## Which value of the pressure gives LiZnAs (half-Heusler) the required change in volume per atom

In this exercise we ask at which pressure the change in volume per atom of LiZnAs (half-Heusler) reaches -5.414 %, within 0.300 %. We answer it with PBEsol+D3(BJ) calculations in SIESTA. Only the settings 1.5, 3, 4.5 and 6 GPa are open to us, so we work with these.

The first run, at 3 GPa, gives -3.774 %. We are above the target and need a second point to find the direction. At 4.5 GPa, the result is -5.467 %.

We are within the tolerance now, and the search stops. An interpolation between the runs shows that exactly -5.414 % would come at about 4.45 GPa.